At which share of Zn replaced by Hg does ZnSe (wurtzite) attain a lattice parameter c of 6.80 Å (tolerance 0.03 Å)? This is addressed with r2SCAN calculations performed in the unnamed plane-wave code. Calculations are available only at the following settings: 0, 25, 50, 75 and 100 %.

The search starts at 75 %, giving 7.03 Å. Since the value is too high and its dependence on the setting is unknown, a second point at 50 % is calculated: 6.87 Å. The change was in the right direction but insufficient. Continuing to 25 % gives 6.74 Å. The target of 6.80 Å falls between the results of the adjacent settings 25 % and 50 %, and neither result lies within the tolerance, so no setting qualifies. The best available is 25 %, giving 6.74 Å. Interpolating linearly gives an estimate of about 37 %.